One candidate at a time, PBE calculations in VASP give the density of 13 crystals of two elements, until one reaches 2.313 g/cm³ within 0.400 g/cm³.

The mean atomic mass of each candidate is already known and listed below.

<table>
<tr><th>candidate</th><th>structure</th><th>mean atomic mass (u)</th></tr>
<tr><td>LiP2</td><td>P4/mbm</td><td>22.96</td></tr>
<tr><td>Si5Sn</td><td>P-62m</td><td>43.19</td></tr>
<tr><td>Mg2C3</td><td>P4/mmm</td><td>16.93</td></tr>
<tr><td>SiC</td><td>I-4m2</td><td>20.05</td></tr>
<tr><td>Si4Ge</td><td>Cmmm</td><td>36.99</td></tr>
<tr><td>HfO2</td><td>Pmn2_1</td><td>70.16</td></tr>
<tr><td>Ta4Ga</td><td>Im-3m</td><td>158.70</td></tr>
<tr><td>BeAu3</td><td>Cu3Au type</td><td>149.98</td></tr>
<tr><td>InB5</td><td>F-43m</td><td>28.14</td></tr>
<tr><td>CdO3</td><td>ReO3 type</td><td>40.10</td></tr>
<tr><td>Ag9Ru7</td><td>Amm2</td><td>104.90</td></tr>
<tr><td>BAs</td><td>I4_1md</td><td>42.87</td></tr>
<tr><td>BeB</td><td>Cmcm</td><td>9.91</td></tr>
</table>

For crystals of two elements, previous calculations show a trend: the mean atomic mass and the density mostly rise together. A higher mean atomic mass therefore suggests a higher density. We begin with CdO3. Its density comes out as 3.657 g/cm³. The result is above the target. We turn to LiP2, whose mean atomic mass is lower at 22.96 u, and obtain 2.217 g/cm³. That settles the search: this crystal is the one wanted.